## Finding the share of Sr replaced by Mg that gives SrO (rock salt) a target Debye temperature

At which share of Sr replaced by Mg does the Debye temperature of SrO (rock salt) come to 460 K, within 9 K? To answer this, SevenNet-l3i5+D3(BJ) calculations are run in SevenNet 0.13.0 at several settings. No run can be made at settings other than 0, 25, 50 and 75 %.

Starting at 75 %, the calculation returns 667 K. Because the first run was made at an extreme setting and came out too high, every remaining choice lies on one side of it. The workflow therefore moves to 25 %, and this run returns 477 K.

This is closer, but the target has not yet been reached. The next run continues in the same direction, at 0 %, and gives 433 K. Since 0 % and 25 % are neighbours among the available settings and their results bracket 460 K without either being within the tolerance, no setting satisfies the search. The best available is 25 %, at 477 K. Linear interpolation gives about 15 % for the target.

Here is the complete set of runs from this workflow, arranged by the order of execution.

```
share replaced (%)  elastic Debye temperature (K)
75                                            667
25                                            477
0                                             433
```